## Search for a specified minimum direct gap in crystals of four elements

This section identifies which of 15 crystals of four elements reaches a minimum direct gap of 1.82 eV to within 0.20 eV. Each candidate is calculated in turn with GLLB-SC in GPAW 26.7.0. Structural relaxation had been carried out with PBE before the present calculations. For each candidate, the mean atomic mass is available in advance, as listed below.

| candidate | structure | mean atomic mass (u) |
|---|---|---|
| Zn2Hg3PbS6 | P3m1 | 94.3 |
| Ti3Pt3SiGe2 | P3m1 | 100.2 |
| Sr2MgWO6 | I4/m | 47.9 |
| ZrHfTi2O8 | Pm | 41.1 |
| Cd2HgSeS2 | Imm2 | 94.8 |
| MgHg2SeS2 | P3m1 | 94.8 |
| MgCd2HgTe4 | Cm | 120.0 |
| Zn2CdHg3S6 | P3m1 | 86.4 |
| MgHg3SeS3 | Pm | 100.2 |
| AlGa2InP4 | Pm | 50.6 |
| MgZnHgTe3 | P3m1 | 112.2 |
| ZnSnPb6Te8 | P2/m | 153.0 |
| YScAl2O6 | P-3m1 | 28.4 |
| AlGa2InO6 | R3 | 37.7 |
| TaNb2AsO10 | Pm | 43.0 |

Earlier results for crystals of four elements link a higher mean atomic mass to a smaller minimum direct gap in most cases, and the candidates are chosen accordingly.

For YScAl2O6, the first candidate, the minimum direct gap comes out as 7.29 eV. The value is too high. We therefore turn to MgCd2HgTe4, whose mean atomic mass is higher at 120.0 u, and obtain 1.30 eV. Drawing a straight line through the last two points gives a mean atomic mass of about 112.0 u for the target. MgZnHgTe3, with 112.2 u, is the nearest of those left and gives 0.93 eV. The result for MgZnHgTe3 does not follow the expected trend and moves away from the target. The mean atomic mass is therefore not the sole influence, and further candidates are calculated. Being below the target, the result calls for a lower mean atomic mass. The next candidate, Cd2HgSeS2 at 94.8 u, gives 0.92 eV. The result for Cd2HgSeS2 moved away from the target, against the rule of thumb, so the mean atomic mass is not the only factor. The search continues. Since the result falls short of the target, the next candidate has a lower mean atomic mass. This is Zn2CdHg3S6 (86.4 u), which gives 0.95 eV. To raise the result, we select AlGa2InP4, with a lower mean atomic mass of 50.6 u. Its value is 1.94 eV. This crystal is therefore the one sought, found after six runs.